**Finding a target minimum direct gap among crystals of four elements**

Which of 12 crystals of four elements has a minimum direct gap of 0.248 eV, within 0.040 eV? The minimum direct gap is calculated for one candidate at a time with PBE+D4 in CP2K.

For all candidates, the mean atomic mass is known in advance. It is listed here.

\begin{tabular}{lrr}
\hline
candidate & structure & mean atomic mass (u) \\
\hline
Al6Sb3AsP2 & Pmm2 & 55.3 \\
Al4TeSeS2 & R3m & 47.3 \\
NaCaIn3P4 & P-43m & 59.0 \\
AlInSbAs & Pmm2 & 84.6 \\
AlGa2InAs4 & P-4m2 & 72.6 \\
SrZnAsF & P4/nmm & 61.7 \\
Ga4TeSeS2 & R3m & 68.7 \\
Na4SrTe2F2 & P4/mmm & 52.5 \\
In4TeSe2S & P3m1 & 97.1 \\
ZnCdTeSe & Pmm2 & 96.1 \\
SrZnPF & P4/nmm & 50.7 \\
NaLi2Bi3S6 & C2/m & 71.3 \\
\hline
\end{tabular}

Among crystals of four elements, those with a higher mean atomic mass mostly have a smaller minimum direct gap. The search uses this as a guide. The search starts with ZnCdTeSe. The result is 0.593 eV. The result is above the target. The next candidate should have a higher mean atomic mass. In4TeSe2S, at 97.1 u, gives 0.233 eV. This crystal is the one sought. The search ends.